**Which of the crystals of space group P3m1 has the wanted volume per atom**

Among 16 crystals of space group P3m1, one with a volume per atom of 8.727 Å³ is wanted. Results within 0.700 Å³ count as a match. The volume per atom comes from PBEsol calculations in GPAW, done for one candidate after another.

The mean atomic mass is already known for every candidate. It is listed in the table below.

| candidate | mean atomic mass (u) |
|---|---|
| WMo7N8 | 60.5 |
| Al6As5P | 47.3 |
| ZrHf2SiC2 | 83.4 |
| SrAl2GaAs | 57.2 |
| Co3NiSiSn | 63.7 |
| Au3Bi2Sb | 188.4 |
| Ti2SiCN2 | 27.3 |
| ZrHf2C2N | 81.0 |
| HgPbSe2 | 141.4 |
| VGeSnC | 63.6 |
| AlIn3P4 | 61.9 |
| Hg4Se3S | 133.9 |
| Zn2BeTeSe2 | 70.9 |
| AlGaInP3 | 50.7 |
| LaYO3 | 55.2 |
| In3SbP2 | 88.0 |

Among crystals of space group P3m1, a higher mean atomic mass mostly goes with a larger volume per atom. This is known from earlier results. It helps us choose the next candidate.

The first candidate is HgPbSe2. Its volume per atom comes out as 33.324 Å³. Since the value is too high, the search moves to a lower mean atomic mass. The next candidate is Ti2SiCN2, with 27.3 u. It gives 9.049 Å³. This crystal meets the target. No further candidates need to be checked.